For YRh (CsCl type), the strain along [001] under uniaxial stress is varied until the volume per atom comes to 19.363 Å³, within 0.005 Å³. The calculations use PBEsol in GPAW. No settings other than -2.25, -1.5, -0.75 and 0 % can be run.

At -0.75 %, the result is 19.398 Å³.

The search moves to -1.5 %, because the value is too high and stretching a crystal usually gives it more volume. At -1.5 % the result is 19.362 Å³.

This matches the target within tolerance. Two runs in total.